The aim of this search is the strain along [1-100] under uniaxial stress that brings the volume per atom of HfSiC2 (P3m1) to 13.30 Å³ within 0.01 Å³. All runs use PBE in CP2K. I have set up calculations at 0, +1, +2 and +3 % only. Settings between these values are not possible.

My first calculation was at 0 %. The result is 13.20 Å³.

The value so far was too low. Since stretching a crystal usually gives it more volume, I moved to +2 %, on the side this points to, and obtained 13.31 Å³.

That is close enough to the target of 13.30 Å³, and the search ends here.